## Looking through crystals that contain indium for a given elastic constant C33

I used PET-OMat-S in UPET 0.3.1 to find which of 14 crystals that contain indium reaches an elastic constant C33 of 124 GPa. The tolerance was 6 GPa, and each run covered one candidate.

Each candidate's mean nearest-neighbour distance is known from earlier calculations, as follows:

```json
[
  {"candidate": "YAl2InN4", "structure": "P-42m", "mean nearest-neighbour distance (Å)": 2.014},
  {"candidate": "YSc4InN6", "structure": "P4mm", "mean nearest-neighbour distance (Å)": 2.235},
  {"candidate": "InB4PN4", "structure": "R3m", "mean nearest-neighbour distance (Å)": 1.682},
  {"candidate": "InCoNi", "structure": "P3m1", "mean nearest-neighbour distance (Å)": 2.569},
  {"candidate": "InFe2Co", "structure": "P4/mmm", "mean nearest-neighbour distance (Å)": 2.634},
  {"candidate": "In2Co3", "structure": "R-3m", "mean nearest-neighbour distance (Å)": 2.543},
  {"candidate": "ScZrInC", "structure": "P-6m2", "mean nearest-neighbour distance (Å)": 2.526},
  {"candidate": "CrAlInCu", "structure": "P4mm", "mean nearest-neighbour distance (Å)": 2.658},
  {"candidate": "In2Ni3Pd", "structure": "P-6m2", "mean nearest-neighbour distance (Å)": 2.572},
  {"candidate": "In4CuPd", "structure": "P4/mmm", "mean nearest-neighbour distance (Å)": 2.779},
  {"candidate": "InCu2Au", "structure": "P4/mmm", "mean nearest-neighbour distance (Å)": 2.774},
  {"candidate": "In4AuPd", "structure": "P4/mmm", "mean nearest-neighbour distance (Å)": 2.819},
  {"candidate": "In2CoNiCu2", "structure": "P-6m2", "mean nearest-neighbour distance (Å)": 2.559},
  {"candidate": "In6SbAs4P", "structure": "P3m1", "mean nearest-neighbour distance (Å)": 2.671}
]
```

Earlier results tell us something about crystals that contain indium. When the mean nearest-neighbour distance is larger, the elastic constant C33 is mostly lower. I relied on that.

1. I started with In4CuPd, which gives 91 GPa.
2. The result is below the target. I moved to a crystal with a smaller mean nearest-neighbour distance, InFe2Co with 2.634 Å. It comes out at 195 GPa.
3. A straight line through the last two results puts the target at a mean nearest-neighbour distance of about 2.733 Å. InCu2Au comes nearest among those left, at 2.774 Å. It gives 115 GPa.
4. The value is too low. Next came In6SbAs4P, with a smaller mean nearest-neighbour distance of 2.671 Å. That gives 90 GPa.
5. The rule of thumb doesn't hold for In6SbAs4P. Its result moved away from the target, so mean nearest-neighbour distance is not the whole story. Because the last result was too low, CrAlInCu, with a smaller mean nearest-neighbour distance of 2.658 Å, was calculated next and gave 128 GPa.

So this is the crystal that meets 124 GPa.